# Finding the biaxial strain in the (11-20) plane that gives Al2GaIn3Sb6 (P3m1) the wanted density

At what biaxial strain in the (11-20) plane does the density of Al2GaIn3Sb6 (P3m1) come to 5.082 g/cm³, within 0.005 g/cm³? This is settled by calculations with UPET using PET-OMat-S. Calculations are available only at -1.5, -1, -0.5 and 0 %, so the answer has to be drawn from these settings.

A calculation at 0 % provides the starting value of 4.984 g/cm³. The result so far was too low, and since stretching a crystal usually lowers its density, the next run used -0.5 %, which gave 5.017 g/cm³.

On a linear estimate the target lies at about -1.48 %, and at -1.5 %, the nearest setting available, one obtains 5.083 g/cm³. This lies within the tolerance, and the search ended there.

The following table gathers all of the runs just described, kept in their original sequence.

\begin{tabular}{lr}
\hline
strain (\%) & density (g/cm³) \\
\hline
0 & 4.984 \\
-0.5 & 5.017 \\
-1.5 & 5.083 \\
\hline
\end{tabular}